**Searching crystals of space group Amm2 for a given Debye temperature**

Take 11 crystals of space group Amm2. We're looking for a Debye temperature of 581.4 K, to within 20.0 K. We compute one candidate at a time, with PET-OMat-S in UPET.

Here is what earlier calculations give for the volume per atom of each candidate.

```
candidate    volume per atom (Å³)
La2AuPt                      26.8
Ti3Ta2VN6                     9.8
Ta5Nb3N8                     10.8
Ti3Nb2VN6                     9.9
Ti6BC3                       10.9
Si5GeSnC                     18.5
La2Zn6Ge2Sn                  20.6
Zr2VW3Si3                    16.1
TaCo4Ir2W                    13.0
Ni5RhMo2                     12.3
Ti3Mn3InP                    14.1
```

For crystals of space group Amm2, a larger volume per atom mostly goes with a lower Debye temperature. That is what earlier results show. So it guides our choice. For Ti3Ta2VN6, the Debye temperature is 615.0 K. That's our starting point. Above target. Next is Ta5Nb3N8, whose volume per atom is larger, at 10.8 Å³. We get 568.5 K. That is close enough to 581.4 K. We are done after two runs.